I wanted one of 13 crystals of two elements with a volume per atom of 27.686 Å³, within 0.700 Å³. The candidates were calculated one by one with LDA in CP2K 2026.2. For each candidate, the mean atomic mass is already available:

```
candidate             mean atomic mass (u)
ZrNi (Cmcm)                           75.0
TiO2 (C2/m)                           26.6
Si7Ge (P-43m)                         33.7
Cu2Sn3 (P6_3/mmc)                     96.6
In2Sn (antifluorite)                 116.1
Ga2S3 (P-3m1)                         47.1
CaO2 (fluorite)                       24.0
InBi (P4/mmm)                        161.9
InSe (rock salt)                      96.9
InN (rock salt)                       64.4
MoB (I4_1/amd)                        53.4
MoC (P6_3/mmc)                        54.0
AlAg (P2/m)                           67.4
```

For crystals of two elements, earlier results suggest that those with a higher mean atomic mass mostly have a larger volume per atom too. That helps narrow down which candidate to try.

First up: Ga2S3, with a volume per atom of 18.245 Å³.

The value falls short, so the search moves to a higher mean atomic mass. Cu2Sn3, with 96.6 u, comes out at 19.767 Å³.

That's below the target. Next is InBi, whose mean atomic mass is higher at 161.9 u, and it gives 28.076 Å³.

It's within the tolerance, so this is the one. Total: three runs.